### Finding the pressure that gives Si2GeSnO8 (P3) a chosen mean nearest-neighbour distance

We want to know at which pressure the mean nearest-neighbour distance of Si2GeSnO8 (P3) reaches 1.664 Å, within 0.001 Å. We answer this with PBEsol calculations in Quantum ESPRESSO. Runs are available at 0, 2, 4, 6 and 8 GPa and at no other settings.

The search opens with a run at 0 GPa, which gives 1.683 Å. The value obtained so far is too high. Since pressure usually brings the atoms closer together, the next run uses 4 GPa, which gives 1.673 Å.

Fitting a straight line through the last two runs, we expect the target near 7.6 GPa. The closest setting available is 8 GPa, and there the result is 1.664 Å. This is within the tolerance, so the search is complete.